Setting the pressure for a target volume per atom in KAg2PS4 (I-42m)

We look for the pressure that gives KAg2PS4 (I-42m) a volume per atom of 19.45 Å³, within 0.10 Å³, using PBEsol calculations in VASP. The available runs cover 0, 2, 4 and 6 GPa and nothing in between.

A first run at 4 GPa returns 20.07 Å³.

It is known that pressure lowers the volume per atom. With the current value too high, the search moves to 6 GPa and obtains 19.39 Å³.

This lies close enough to the target to end the search.

An interpolation between the runs places exactly 19.45 Å³ near 5.82 GPa.